# Minimum direct gap among crystals that contain lead

The question: which of 12 crystals that contain lead has a minimum direct gap of 2.23 eV, within 0.10 eV? The minimum direct gap is calculated with PBE in Quantum ESPRESSO, for one candidate at a time. The structures were relaxed beforehand with PBEsol.

The table below gives the known mean atomic mass of each candidate.

| candidate | structure | mean atomic mass (u) |
|---|---|---|
| SnPbO3 | I4/m | 75 |
| HfTiPb2O6 | R3m | 74 |
| HfTiPb2O6 | Pmm2 | 74 |
| Pb2SeS | Pmn2_1 | 131 |
| PbCO3 | Pnma | 53 |
| CdPb3Se4 | R-3m | 131 |
| CdSnPbCl6 | P312 | 72 |
| CaHf2PbO6 | P4mm | 70 |
| PbTiO3 | P4mm | 61 |
| BaTi2PbO6 | Pmm2 | 54 |
| PbBr2 | rutile | 122 |
| Pb2SeS | C2/m | 131 |

Earlier results for crystals that contain lead show a pattern. Those with a higher mean atomic mass mostly have a smaller minimum direct gap. This guides our choice.

Start with SnPbO3. The calculated minimum direct gap is 1.79 eV. The result is below the target. We move to PbTiO3, with a lower mean atomic mass of 61 u. Its result is 2.27 eV. So this crystal is the one sought. We stop here.